# Searching crystals that contain bismuth for a target minimum optical phonon frequency

We look among 13 crystals that contain bismuth for a minimum optical phonon frequency of 49 cm⁻¹ within 2 cm⁻¹, calculating one candidate after another with PET-OMat-S in UPET. From earlier calculations, the candidates have the following bulk moduli.

| candidate | structure | bulk modulus (GPa) |
|---|---|---|
| BaMnBiP | I4/mmm | 25 |
| ScBiN2 | C2/m | 132 |
| ScAlBi2O6 | R3 | 112 |
| Cu3Ag3Bi2 | Pmm2 | 74 |
| TiNiBi2Te6 | R3 | 43 |
| HfPdBi | I4mm | 86 |
| NiRhBiAs | P3m1 | 114 |
| Na5Sr2Bi3 | I4/mmm | 17 |
| CuAuBiSb | P3m1 | 74 |
| Na3Bi | Fm-3m | 19 |
| GaInBiAs | Pmm2 | 40 |
| YPbBi2 | P4/mmm | 48 |
| GaCu6Bi | Pmm2 | 95 |

In earlier results for crystals that contain bismuth, bulk moduli and minimum optical phonon frequencies mostly rise together, a higher bulk modulus going with a higher minimum optical phonon frequency. This guides the choice.

The first run, for NiRhBiAs, gives 92 cm⁻¹. The result is too high. BaMnBiP, with the lower bulk modulus of 25 GPa, follows and gives 31 cm⁻¹. A straight line through the last two results puts the target at a bulk modulus of about 51 GPa. Nearest among those left is YPbBi2 (48 GPa), which gives 46 cm⁻¹. The result is too low. Cu3Ag3Bi2, with the higher bulk modulus of 74 GPa, follows and gives 44 cm⁻¹. Cu3Ag3Bi2 contradicts the rule of thumb, moving away from the target. The bulk modulus is not all that counts, and the search goes on. Since the value is too low, the next candidate should have a higher bulk modulus. We choose HfPdBi (86 GPa), which gives 48 cm⁻¹. The result meets 49 cm⁻¹ within the tolerance, and this crystal is the one looked for.